### Screening crystals that contain aluminium by volume per atom

We search 11 crystals that contain aluminium for a volume per atom of 16.3 Å³ within 0.4 Å³, calculating each candidate separately with PBEsol in GPAW. The following table gives the known mean atomic mass for all candidates.

| candidate | structure | mean atomic mass (u) |
|---|---|---|
| TiAl2Ag | P3m1 | 52.4 |
| Al3InP4 | P-43m | 40.0 |
| Lu2ScAlO6 | I4/m | 51.8 |
| Ti3NbAl12 | Im-3m | 35.0 |
| Sc3Al2InN6 | Cm | 32.3 |
| Al6In | C2/m | 39.5 |
| Al6FeMo | C2/m | 39.2 |
| LuMn4Al8 | I4/mmm | 47.0 |
| Zr3Al3PdRh2 | P-62m | 74.1 |
| AlBSbAs | R3m | 58.6 |
| AlGaInAs3 | Cc | 72.7 |

The search draws on a trend from earlier results: crystals that contain aluminium with a higher mean atomic mass mostly have a larger volume per atom. First, we calculate AlGaInAs3 and obtain 24.5 Å³. That is too high, so the next candidate has a lower mean atomic mass: LuMn4Al8, at 47.0 u. It gives 14.2 Å³. A linear estimate from the last two results places the target near a mean atomic mass of 52.2 u. The closest remaining candidate is TiAl2Ag, at 52.4 u, which yields 16.2 Å³. That matches the target of 16.3 Å³ within the tolerance, and the search ends after three runs.